To find which of 13 crystals of space group P4/nmm has an elastic constant C11 of 334.1 GPa within 10.0 GPa, candidates are calculated one at a time with MACE-MPA-0 in MACE.

Earlier calculations provide the volume per atom for all candidates, shown in the table.

| candidate | volume per atom (Å³) |
|---|---|
| LaPdBiSb | 27.0 |
| KLaZrO4 | 16.5 |
| ZrSiS | 16.8 |
| ZrSnTe | 24.4 |
| LaAlPt2Si | 19.2 |
| CdCoAs | 17.0 |
| TiVAs | 15.4 |
| ZrSiO | 13.3 |
| CaZr2Pb2 | 28.8 |
| ZrHfN2 | 12.0 |
| ZrSiSe | 18.6 |
| TaNbN | 13.2 |
| NbAu | 18.3 |

For crystals of space group P4/nmm, earlier results suggest that the elastic constant C11 is mostly lower where the volume per atom is larger. The choice of candidates follows this trend.

1. The first candidate is ZrSiSe, with an elastic constant C11 of 247.2 GPa.
2. The result is below the target. The next candidate, TiVAs, has a smaller volume per atom of 15.4 Å³ and gives 209.0 GPa.
3. With TiVAs, the value moved the wrong way despite the rule of thumb, showing that the volume per atom alone does not decide the outcome. The search continues from here. To bring the value up, a crystal with a smaller volume per atom is chosen: ZrHfN2, at 12.0 Å³. It gives 426.9 GPa.
4. On a straight line through the two latest results, the target corresponds to a volume per atom near 13.4 Å³. Next is ZrSiO, the closest of those left at 13.3 Å³. It gives 333.5 GPa.

Since the value is within the tolerance, this crystal is the answer, and no further crystals need to be checked.